## Which of the crystals of space group P3m1 that contain arsenic has the wanted maximum zone-centre phonon frequency without LO shift

Which of 15 crystals of space group P3m1 that contain arsenic has a maximum zone-centre phonon frequency without LO shift of 186 cm⁻¹, within 20 cm⁻¹? The maximum zone-centre phonon frequency without LO shift is calculated with MACE-MPA-0 in MACE 0.3.16, one candidate at a time.

Each candidate's mean atomic mass is already available, as the table shows.

| candidate | mean atomic mass (u) |
|---|---|
| In3SbAsP | 95.35 |
| In2SbAs | 106.58 |
| Al2SbAs | 62.66 |
| GaIn5As3N3 | 75.88 |
| LaZnAgAs2 | 92.40 |
| CaZn2AsP | 55.35 |
| Ga2SbAs | 84.03 |
| AlGa2BAs2N2 | 44.39 |
| Al2Ga6SbAs7 | 69.91 |
| EuAl2GaAs | 70.11 |
| GaIn5As5N | 86.04 |
| ZnSnAsP | 72.50 |
| TaNbAsP | 94.94 |
| ScAlAsN | 40.22 |
| In6As3P2N | 82.47 |

In crystals of space group P3m1 that contain arsenic, as earlier results show, the maximum zone-centre phonon frequency without LO shift is mostly lower where the mean atomic mass is higher. This points to which candidate to take. For the first candidate, Al2SbAs, the calculation gives 328 cm⁻¹. To bring the value down, we pick a crystal whose mean atomic mass is higher: In6As3P2N, at 82.47 u. The result is 514 cm⁻¹. With In6As3P2N, the value moved away from the target instead of towards it. This shows that the mean atomic mass does not settle the matter alone, and the search continues. Since the value is too high, we choose In2SbAs, whose mean atomic mass is higher, at 106.58 u. Its result is 196 cm⁻¹. No further crystals need to be checked, since this one is within the tolerance of the target.